MgZnTe2 (R3m): finding the right pressure for a target minimum direct gap

What pressure puts the minimum direct gap of MgZnTe2 (R3m) at 1.42 eV? Within 0.01 eV is good enough. We try settings one by one with PBEsol in Quantum ESPRESSO 7.5. The choices are 0, 0.5, 1 and 1.5 GPa. Those are the only settings we can run.

Let's begin at 0 GPa. We get 1.31 eV. Too low at the extreme setting. So we can drop that end and look only the other way. 0.5 GPa is next. The result is 1.35 eV.

Put a straight line through those two points. The target sits at roughly 1.37 GPa. We run 1.5 GPa, the nearest setting, and get 1.43 eV. That is close enough to 1.42 eV. The search is done after three runs.